We are looking among 14 crystals of space group Pm-3m for one with a mean nearest-neighbour distance of 2.29 Å, give or take 0.04 Å. Candidates are calculated one by one with r2SCAN in VASP. The mean atomic mass of each candidate is already known and is listed below.

```
candidate,mean atomic mass (u)
NdB6,29.9
Te3Se5,97.2
AlIn3Se4,85.9
GaIn3N4,58.8
Al8Pt5Ru3,93.4
Cd4TeS3,84.2
Pb4TeS3,131.6
Al4P3N,26.9
Al4PN3,22.6
Pt4Se3S,131.2
SrCa3Se4,65.5
Ti3CrN4,31.5
YAl3N4,28.2
Sr4Se3S,77.4
```

For crystals of space group Pm-3m, earlier results point to a trend: the mean atomic mass and the mean nearest-neighbour distance mostly rise together. So a higher mean atomic mass suggests a larger mean nearest-neighbour distance, and we pick accordingly.

Starting with AlIn3Se4, we get a mean nearest-neighbour distance of 2.89 Å. That is too high, so we move to a crystal with a lower mean atomic mass: NdB6, at 29.9 u. It gives 1.87 Å. A straight line through the last two results puts the target at a mean atomic mass of about 53.0 u. Of the crystals left, GaIn3N4 comes nearest, at 58.8 u, and it gives 2.29 Å. This crystal fits the requirement, which wraps up the search after three runs.